Search for a given density among crystals of space group P3m1 that contain oxygen

For 12 crystals of space group P3m1 that contain oxygen, the density is calculated successively with LAK in VASP 6.6.1 until one is found with a value of 8.6 g/cm³, within 0.3 g/cm³. The following table lists the candidates together with their mean atomic mass, which is already known.

```
candidate,mean atomic mass (u)
CsLiSO,47
ScInO3,42
BaTiO3,47
AlWCO,60
LuYO3,62
Zr2HfPb3O9,75
Ga2CO,42
RbLiSO,35
LuScO3,54
CaZnO2,34
NaLiSO,19
KLiSO,24
```

The choice of candidates rests on earlier findings for crystals of space group P3m1 that contain oxygen, according to which their mean atomic masses and densities mostly increase together.

The initial candidate, RbLiSO, gives a value of 2.6 g/cm³. As the result is too low, Zr2HfPb3O9 is chosen next, its mean atomic mass of 75 u being higher. It produces 8.3 g/cm³. The target is reached with Zr2HfPb3O9, at 8.3 g/cm³, after two runs in total.